Here we search for the pressure at which the mean nearest-neighbour distance of Al2BN3 (P3m1) equals 1.703 Å to within 0.001 Å, using WC in SIESTA. The settings we can compute are limited to 0, 3, 6, 9 and 12 GPa.

Our first run is at 0 GPa and gives 1.727 Å. The value so far is too high. Since pressure usually brings the atoms closer together, the next setting to try is 3 GPa, which gave 1.721 Å.

A straight line through the last two runs reaches the target at about 12.0 GPa. The nearest available setting is 12 GPa, which gives 1.703 Å. That falls within the tolerance, which finishes the search after three runs.